### The band gap of Li2TaSbO6 (R3) as a function of shear strain between [0001] and [11-20]: locating a target value

Our question concerns Li2TaSbO6 (R3): which shear strain between [0001] and [11-20] yields a band gap of 3.07 eV within 0.01 eV? We proceed by running PBEsol calculations in VASP. Since calculations could be done at 0, +1.5, +3 and +4.5 % only, the question must be answered among these values.

At +4.5 %, the starting point, the result is 2.96 eV.
Too low at the outermost setting: the remaining candidates all lie on one side. Moving to +3 %, we obtain 3.02 eV.
The linear estimate from the last two runs is about +1.8 %. The nearest setting we can use is +1.5 %, giving 3.07 eV.
We have thus reached 3.07 eV within the tolerance, and the search finishes here.